Screening crystals that contain indium for band gap

Among 13 crystals that contain indium, which has a band gap of 1.8 eV, within 0.1 eV? We calculate the band gap for one candidate after another with HSE06@PBE in GPAW 26.7.0. The crystal structures were relaxed beforehand with PBE. The mean atomic mass is already known for each candidate:

```
candidate     structure  mean atomic mass (u)
Cs6InAs3         P2_1/m                   114
InBN2              R-3m                    38
AlGa3In2P6           Cm                    54
Al3Ga2InN6           P1                    35
LiInSe2             R3m                    70
Mg2In2O5       P6_3/mmc                    40
AlInP6O18            P1                    24
Al5InN6              Pm                    28
LuAlGaInO6           Cm                    48
Al2GaInP4           R3m                    45
AlGa3In2AsP5         P1                    58
Lu2In3N5           Immm                    76
In6AsP5            P3m1                    77
```

The choice is guided by a trend seen in earlier results for crystals that contain indium: a higher mean atomic mass mostly comes with a smaller band gap.

Start with AlInP6O18. The result is 6.6 eV. The value exceeds the target, so the choice moves to a higher mean atomic mass. Cs6InAs3 (114 u) gives 1.2 eV. This is too low, so a crystal with a lower mean atomic mass is tried next: In6AsP5, whose mean atomic mass is 77 u. It gives 0.8 eV. This departs from the rule of thumb, since the result for In6AsP5 moved away from the target. The mean atomic mass is not all that counts. The search continues. Since the value is below the target, a candidate with a lower mean atomic mass follows: AlGa3In2AsP5, at 58 u. Result: 1.9 eV. Since this agrees with the target 1.8 eV, the crystal sought has been found.